## Adjusting the volume per atom of SiC (zinc blende) by strain along [110] under uniaxial stress

At which strain along [110] under uniaxial stress does SiC (zinc blende) have a volume per atom of 10.271 Å³, within 0.008 Å³? Calculations with LDA in VASP provide the answer. It is worth keeping in mind that the runs are limited to a fixed set of settings, namely 0, +0.8, +1.6 and +2.4 %.

Our first run is at 0 %. It gives 10.215 Å³.

Our current result is too low. We know from physics that stretching a crystal usually gives it more volume. This points to +0.8 % as the next setting, and the calculation gives 10.271 Å³.

Since this lies within the tolerance, no further runs are needed. In total the search took two runs.